**The share of S replaced by Se at which PbS2 (Fd-3m) attains a given mean nearest-neighbour distance**

To determine the share of S replaced by Se at which PbS2 (Fd-3m) attains a mean nearest-neighbour distance of 2.78 Å, within 0.01 Å, a series of PET-OMat-S calculations was carried out in UPET. Only the settings 0, 37.5, 62.5, 75 and 100 % can be examined, as the runs are restricted to these values.

Starting at 100 %, the calculation gives 2.86 Å. With the first run placed at one end of the range of settings and its result too high, the remaining candidates all lay on one side, and the following run, at 75 %, gave 2.80 Å.

From the last two runs, a linear estimate puts the target at roughly 67 %. The closest setting that can be used is 62.5 %, where the value is 2.78 Å. This is close enough to the target of 2.78 Å, and the search ended after three runs.